Task: find the biaxial strain in the (001) plane at which the static permittivity of Mg3ZnO4 (Cmmm) reaches 14.1, within 0.2. Calculations use PBEsol in the unnamed plane-wave code. The calculations cover -1.2, 0, +1.2 and +2.4 %. No other settings are available.

We begin at +2.4 % and get 15.7.

Run one was made at an extreme setting and came out too high. That leaves settings on one side only. 0 % is next, with a result of 13.2.

A straight line through the last two runs reaches the target at about +0.9 %. The nearest available setting is +1.2 %. It gives 14.2.

This is within the tolerance. The search ends after three runs.